## Target volume per atom for NbGe2 (P6_222): search over the share of Nb replaced by Ta

Sought is the share of Nb replaced by Ta at which NbGe2 (P6_222) has a volume per atom of 16.070 Å³ (within 0.005 Å³). Calculations with r2SCAN in VASP are used for this. The runs are restricted to 0, 33.3, 66.7 and 100 %.

The first run is made at 33.3 %, and 16.098 Å³ is obtained. This is too high, and with one run it is not yet known which way to go. A second run is made at 66.7 %, giving 16.068 Å³. This result is accepted, as it falls within the tolerance of the target. The search required two runs. An exact 16.070 Å³ would be expected at about 64.5 %, as interpolated between the runs.